Exercise: which of 15 crystals that contain scandium has a density of states near the Fermi level of 0.78 states/eV per atom, within 0.05 states/eV per atom? The density of states near the Fermi level is calculated with PBE in CP2K, one candidate at a time. Below, mean nearest-neighbour distance for each candidate, taken from earlier calculations.

```
candidate          mean nearest-neighbour distance (Å)
LaScPb (I4/mmm)                                  3.224
Sc3Cd (P6_3/mmc)                                 3.162
ScFePd (Imma)                                    2.657
ScZn3 (P6_3/mmc)                                 2.754
Sc4Te3 (R-3m)                                    2.924
ScS (rock salt)                                  2.602
ScB2 (P6/mmm)                                    2.053
ScP (rock salt)                                  2.658
LaScB4C4 (P4/m)                                  1.765
ScSe (rock salt)                                 2.739
ScZn2Ru (Heusler)                                2.727
ScHfH4 (R-3m)                                    2.024
Sc3BBi (Pm-3m)                                   2.537
ScTaZnRe (F-43m)                                 2.797
ScNbC2 (P4/mmm)                                  2.247
```

Earlier results for crystals that contain scandium show that a larger mean nearest-neighbour distance mostly goes with a higher density of states near the Fermi level. This guides the choice.

The first candidate is ScP, with a density of states near the Fermi level of 0.12 states/eV per atom.

Too low, so the next pick has a larger mean nearest-neighbour distance: LaScPb, 3.224 Å, giving 1.50 states/eV per atom.

Linear estimate from the last two results: a mean nearest-neighbour distance of about 2.929 Å. The closest remaining candidate is Sc4Te3, at 2.924 Å. It gives 0.80 states/eV per atom.

The search ends here: this crystal is the one sought, after three runs.